Which of 9 crystals that contain magnesium has a volume per atom of 15.980 Å³, within 0.600 Å³? We calculate the volume per atom for one candidate at a time, with LDA in SIESTA. The mean atomic mass of every candidate is already known. The table lists it.

```
candidate  structure  mean atomic mass (u)
MgZn5Te5S       P3m1                 85.11
MgSc       CsCl type                 34.63
Mg4SiSnO8       P3m1                 26.57
MgZnSe2       P6_3mc                 61.91
MgGeO3          P4mm                 28.99
MgSnI2O2        Pmm2                 71.47
MgSnO2          Imma                 43.75
Mg2GaNi3        R-3m                 49.07
MgIn2Se4        R-3m                 81.40
```

Earlier results for crystals that contain magnesium show that those with a higher mean atomic mass mostly have a larger volume per atom. We use this to guide the choice.

The search begins with MgIn2Se4, at a volume per atom of 26.432 Å³. Above the target. Next comes MgSnO2, with a lower mean atomic mass of 43.75 u. It gives 16.040 Å³. So this crystal is the one we want. The search ends.